GeO2 (rutile): the thickness of a film with (100) faces needed for a target electron affinity

Target: an electron affinity of 6.26 eV, within 0.02 eV, for GeO2 (rutile). Setting varied: thickness of a film with (100) faces. Method: PBE+D3(BJ) in Quantum ESPRESSO. Before these calculations, all structures had been relaxed with PBE. Only the settings 4.5, 6.7, 9 and 11.2 Å can be computed.

The first run, at 4.5 Å, gives 6.10 eV. Starting from an end of the range gave a value that was too low. All remaining settings lie on one side, and 9 Å is next. The result is 6.41 eV. With the target bracketed by 4.5 Å and 9 Å, the next setting is 6.7 Å, which yields 6.27 eV. That result meets the target of 6.26 eV within the tolerance. The search stops after three runs.